We want the static permittivity of ScGaSiGeO7 (P1) to be 11.23, within 0.07, and vary the biaxial strain in the (001) plane to get there. The calculations use r2SCAN in the unnamed code. Only the following settings can be run: -3, -2, -1 and 0 %.

A first calculation at -1 % gives 11.02. The result lies below the target. To find the direction, a second point is calculated at 0 %. It gives 10.76.

From the last two results, a straight line meets the target at roughly -1.8 %. The run at -2 %, the closest available, gives 11.37. Result: no setting found. Between -2 % and -1 % there is no further setting to try, and the target 11.23 lies between their results without either being within the tolerance. Closest: -2 %, 11.37. Estimated crossing by a straight line: about -1.6 %.